Using GPAW 26.7.0 at the PBEsol level, we search for the pressure at which ScZrNi3Ru3 (P-4m2) attains a lattice parameter a of 3.79 Å, to within 0.01 Å. The settings considered here are limited to 0, 2.5, 5 and 7.5 GPa.

At 0 GPa, the first run returns 3.84 Å.
The result to date is too high. It is established that pressure usually shortens the lattice parameters, so the search continues with 2.5 GPa, for which a value of 3.82 Å is obtained.
The last step went the right way but stopped short of the target, so 5 GPa is tried next, returning 3.81 Å.
The last step moved in the right direction but not far enough, so the next run is at 7.5 GPa, further along. It gives 3.79 Å.
This value meets the target within the tolerance, and no further calculations are required.